Fermi velocity of Ta2GeTe (Imm2) as a function of biaxial strain in the (010) plane

The aim is to find the biaxial strain in the (010) plane at which the Fermi velocity of Ta2GeTe (Imm2) reaches 3.87 ×10⁵ m/s, within 0.02 ×10⁵ m/s. This is determined by calculations with PBEsol in GPAW. No settings other than -3, -1.5, 0, +1.5 and +3 % are accessible to calculation.

The search begins at 0 %, where the result is 3.74 ×10⁵ m/s. With the value too low and the trend unknown, the next run is placed at -3 %, giving 3.42 ×10⁵ m/s. Drawing a straight line through the two latest results gives about +1.2 % for the target. The run is made at +1.5 %, the nearest available setting, and yields 3.82 ×10⁵ m/s. The change was in the right direction but insufficient. Continuing to +3 % gives 3.91 ×10⁵ m/s. Between the adjacent settings +1.5 % and +3 % the calculated value passes the target of 3.87 ×10⁵ m/s, but neither result is within the tolerance. Interpolating linearly gives an estimated setting of about +2.3 %. The closest result obtained is that for +3 %, 3.91 ×10⁵ m/s.